Aim: the pressure that brings the shortest interatomic distance of La3In (Cu3Au type) to 3.530 Å, within 0.010 Å. Method: r2SCAN in the unnamed code. I can run the calculations only at the following settings: -2, -1, 0, 0.9, 2.1, 4.5, 9, 15, 22.5 and 30 GPa.

The first run, at 0 GPa, gives 3.588 Å. The result so far is too high. Since pressure usually brings the atoms closer together, I move to 0.9 GPa, which gives 3.562 Å.

A straight line through the last two runs reaches the target at about 2.01 GPa. The nearest available setting is 2.1 GPa, which gives 3.530 Å. This is close enough to 3.530 Å, so no further run is needed.